Question for this entry: which of the 11 crystals that contain oxygen reaches a shear modulus of 63.8 GPa (within 2.0 GPa)? Each candidate gets its own MACE-MPA-0 calculation in MACE. From earlier calculations I already have the formation energy of each candidate:

| candidate | formation energy (eV/atom) |
|---|---|
| Al4B2O (Cm) | −0.386 |
| Sc3GaO (Pm-3m) | −1.575 |
| MgZn3O4 (P3m1) | −1.871 |
| Li2ZnSi2O6 (P2) | −2.524 |
| ScInSi2O7 (C2) | −2.864 |
| LiAsO2 (R-3m) | −1.312 |
| ScIn3Cu4O8 (P2/m) | −1.572 |
| MgZnCu2O4 (Pmmm) | −1.350 |
| KBiO3 (R-3) | −1.353 |
| Zn3CdO4 (P-4m2) | −1.446 |
| CaZnCd2O4 (P1) | −1.686 |

Among crystals that contain oxygen, a higher formation energy has mostly gone with a lower shear modulus in earlier results, so I let that guide the choice.

1. Candidate 1 is KBiO3. Result: 20.8 GPa.
2. The result is below the target, so I picked ScInSi2O7, with a lower formation energy of −2.864 eV/atom. Result: 64.7 GPa.

Close enough to 63.8 GPa. This is the one.